We want to find the biaxial strain in the (100) plane at which Ba2IrO4 (I4/mmm) attains a volume per atom of 15.65 Å³, to within 0.02 Å³. This is done with a series of calculations using r2SCAN in the unnamed code. For this question we are restricted to runs at -0.8, 0, +0.8 and +1.6 %.

The first run, at -0.8 %, gives 15.19 Å³. The result up to this point is too low. It is known that stretching a crystal usually gives it more volume, so the setting has to be shifted accordingly, and with +0.8 % the calculation gives 15.49 Å³.

A linear estimate from the last two runs places the target at roughly +1.65 %, so the next run is at the nearest available setting, +1.6 %. It gives 15.64 Å³. With this result inside the tolerance, the search stops, having taken three runs in total.